The aim is to find the biaxial strain in the (001) plane at which K2Se (antifluorite) has a minimum direct gap of 2.441 eV, within 0.005 eV. Method: PBE in FLEUR. The crystal structures were relaxed beforehand with PBEsol. The search is limited to -1.6, -0.8, 0, +0.8 and +1.6 %, as runs at other settings are not possible.

A run at 0 % yields 2.399 eV. The result is too low, and a single run cannot tell which way to move. At -1.6 % it is 2.450 eV. With the target between -1.6 % and 0 %, -0.8 % is tried next. It gives 2.425 eV. No setting meets the target. -1.6 % and -0.8 % are neighbours, and the target lies between their results, but neither is within the tolerance. The closest is -1.6 %, with 2.450 eV. A straight line between the two results reaches 2.441 eV at about -1.31 %.